## Selection from crystals of four elements by longitudinal speed of sound

Which of 9 crystals of four elements has a longitudinal speed of sound of 8.05 km/s within 0.10 km/s? To answer this, the longitudinal speed of sound was calculated candidate by candidate using PBEsol in the unnamed code. Values of the mean nearest-neighbour distance from earlier calculations are collected below for all candidates.

| candidate | mean nearest-neighbour distance (Å) |
|---|---|
| TaAlCoCu (P4mm) | 2.503 |
| MgZn2Te2Se (Cm) | 2.555 |
| TaAlMoC (P-6m2) | 2.292 |
| NaScZn4N4 (P2/m) | 2.062 |
| La4Pt4Bi3Sb (P-43m) | 2.942 |
| Nb4WC2N3 (P-6m2) | 2.206 |
| Zn4CdTe4Se (Imm2) | 2.572 |
| AlGa2AsP2 (P3m1) | 2.372 |
| ZnCu2SiSe4 (I-4) | 2.348 |

Earlier results for crystals of four elements show that those with a larger mean nearest-neighbour distance mostly have a lower longitudinal speed of sound. This trend guided the choice of candidates.

The calculation for La4Pt4Bi3Sb, taken first, yields 3.57 km/s.

Too low. Moving to a smaller mean nearest-neighbour distance, the next candidate is Nb4WC2N3 (2.206 Å), which yields 8.01 km/s.

This crystal is the one sought, and the search ends after two runs.